To identify which of 13 crystals that contain tin has an effective electron mass of 1.285 mₑ within 0.050 mₑ, we compute the effective electron mass of individual candidates sequentially with PBEsol in VASP.

Previously calculated values of the band gap are available for all candidates and are reported in the table that follows.

| candidate | band gap (eV) |
|---|---|
| SiGeSn2Se4S4 (C2) | 1.57 |
| CaCdSn2P4 (I-4) | 0.76 |
| SiSn3O8 (P2) | 1.61 |
| Cs2SnBr3Cl3 (Fmm2) | 1.64 |
| ZrSi2SnO8 (P3m1) | 3.18 |
| Al4SnO8 (C2/m) | 3.52 |
| TiSnN2 (Ima2) | 0.98 |
| NaLaHfSnO6 (I-4) | 4.02 |
| Zr2SnPbO6 (Pmm2) | 1.53 |
| Ti2Si3SnO12 (P1) | 3.65 |
| Sr3Sn2O7 (I4/mmm) | 2.14 |
| SrSnO3 (cubic perovskite) | 1.30 |
| Cd2SiSnP4 (I-4) | 1.16 |

As earlier results for crystals that contain tin show, candidates whose band gap is larger usually have an effective electron mass that is larger as well. The search is steered by this trend.

For the first candidate, TiSnN2, the calculation yields 0.500 mₑ. This result is too low, so a crystal with a larger band gap is chosen next: ZrSi2SnO8, with a band gap of 3.18 eV. It gives 1.299 mₑ. Accordingly, this is the crystal in question, and the search ends here.